**Which pressure gives SiC (wurtzite) the wanted volume per atom?**

Here I looked for the pressure that gives SiC (wurtzite) a volume per atom of 10.10 Å³, allowing a deviation of 0.01 Å³. All runs used MEAM in LAMMPS. Since the calculations can only be done at 0, 2, 4 and 6 GPa, the question really comes down to which of these settings gets closest.

I started at 0 GPa, which gives 10.35 Å³. The current result is too high, and pressure lowers the volume per atom. Putting those two together, the next setting to try was 4 GPa. It gave 10.18 Å³. If the value changed linearly, the target would be reached near 5.9 GPa. So the next run is at 6 GPa, the nearest setting available, giving 10.09 Å³. At 6 GPa the result is 10.09 Å³, which is within range of 10.10 Å³. So the search ends here, after three runs.